**Formation energy among crystals of space group Cmcm**

The target is a formation energy of -1.8755 eV/atom, within 0.1000 eV/atom. The candidates are 12 crystals of space group Cmcm. They are calculated one after the other with r2SCAN in VASP 6.6.1.

For each candidate, the mean nearest-neighbour distance is known from earlier calculations. The table shows these values.

```
candidate,mean nearest-neighbour distance (Å)
CrAg2O4,1.842
LaMg2,3.319
Ga2O3,1.956
FePO4,1.596
Al3NiCuIr,2.468
ThAl,2.910
NaTaO3,2.074
VNiO3,1.822
HfAl,2.741
CaAg,3.016
SrZrO3,2.197
SrTlI3,3.318
```

For crystals of space group Cmcm, mean nearest-neighbour distance and formation energy mostly rise together in earlier results. A larger mean nearest-neighbour distance thus points to a higher formation energy. This rule is limited to crystals of space group Cmcm.

HfAl is calculated first and gives -0.4538 eV/atom.

This is too high. The next candidate should have a smaller mean nearest-neighbour distance. Ga2O3, at 1.956 Å, gives -1.8348 eV/atom.

This crystal is the one we were looking for. The search ends after two runs.